**Screening crystals of space group C2/m for a specified formation energy**

Which of 10 crystals of space group C2/m has a formation energy of -0.9734 eV/atom, within 0.0400 eV/atom? The formation energy is calculated for one candidate at a time with r2SCAN in GPAW 26.7.0.

The mean atomic mass of each candidate is already known and is listed below.

```
candidate	mean atomic mass (u)
Zr7HfC8	57.1
HfNb2MoC4	63.5
Pb4TeSe3	149.2
Ru2W3Si10	69.0
RuSe4	83.4
Nb8CN7	53.3
YInN2	57.9
Ge6Te2Se3S	80.0
Ta2VC3	74.8
Sn4TeSeS2	93.2
```

For crystals of space group C2/m, previous results link a higher mean atomic mass to a higher formation energy in most cases, which informs the next choice.

The first candidate is Ge6Te2Se3S, with a calculated formation energy of -0.0736 eV/atom. The result exceeds the target. Next is a crystal with a lower mean atomic mass, Nb8CN7 (53.3 u), which gives -1.2477 eV/atom. A straight line through the last two results puts the target at a mean atomic mass of about 59.5 u. Of the remaining candidates, YInN2 comes nearest, with 57.9 u. It gives -0.9475 eV/atom. It matches the target of -0.9734 eV/atom. Search complete after three runs.